### Exercise: matching an elastic constant C13 within a set of crystals that contain barium

Using MACE 0.3.16 and MACE-MPA-0, the elastic constant C13 of 17 crystals that contain barium is calculated candidate by candidate until one reaches 13 GPa within 3 GPa.

From earlier calculations we already have the formation energy for every candidate:

```
candidate     structure  formation energy (eV/atom)
Ba4SrO5            I4/m                      -2.632
BaLi9Co2         P6/mmm                       0.253
BaLi4Se2I2       P4/mmm                      -1.370
BaSr3Sb2O          I4mm                      -1.627
Ba2CaTa3O9       P4/mmm                      -2.969
BaSrHfSnO6     P4_2/mmc                      -2.932
BaMgC2O6           R-3m                      -2.329
BaLi2MgAs2O8        P-3                      -2.204
Ba2NbBiO6        P4/mmm                      -2.474
Ba2CaSn3O9       P4/mmm                      -2.297
BaNbPO2          P4/mmm                      -1.959
BaSrRu2O6        P4/mmm                      -1.877
Ba2GeSnO6        P4/mmm                      -2.263
CsBaI2Cl         P4/mmm                      -2.003
Ba2SrRuO6           R-3                      -2.253
Ba2TaPbO6        P4/mmm                      -2.533
Ba3GaO5          I4/mcm                      -2.411
```

For crystals that contain barium, a higher formation energy mostly goes with a lower elastic constant C13, as earlier results show. We use this to choose.

1. A first calculation on Ba2GeSnO6 returns 85 GPa.
2. Too high, then. Next is BaLi4Se2I2, whose formation energy of -1.370 eV/atom is higher, and it yields 14 GPa.

That result matches the target of 13 GPa, and the search stops after two runs.